Search for the share of Zr replaced by Hf that sets the formation energy of La2Zr2O7 (Fd-3m)

The aim is to find the share of Zr replaced by Hf at which La2Zr2O7 (Fd-3m) has a formation energy of -3.5293 eV/atom, within 0.0020 eV/atom. The formation energy is calculated with PBE in the unnamed plane-wave code. The available settings are limited to 0, 25, 50, 75 and 100 %.

We start at 75 %, which gives -3.5209 eV/atom.
Being above the target, this result alone does not show which way to move. A run at 25 % gives -3.5036 eV/atom.
From a linear estimate through the last two points, the target lies at about 99 %. The run at the nearest available setting, 100 %, gives -3.5297 eV/atom.
The target value -3.5293 eV/atom is reached within the tolerance, which ends the search.